This section determines the volume per atom for which Au (bcc) has a pressure of -1.3 GPa, with a tolerance of 0.7 GPa. The calculations were done with the unnamed plane-wave code at the BLYP level. Runs are limited to 17.204, 17.986, 18.207, 19.55, 20.332 and 21.114 Å³.

Run 1 at 19.55 Å³ gives 0.0 GPa. So far the value is too high. It is known that a smaller volume means a higher pressure. The next setting is therefore 20.332 Å³, which gives -3.5 GPa. No setting satisfies the tolerance. The neighbouring settings 19.55 Å³ and 20.332 Å³ bracket the target of -1.3 GPa, and of these 19.55 Å³ comes closest, with 0.0 GPa. Interpolating linearly between them places -1.3 GPa at about 19.84 Å³.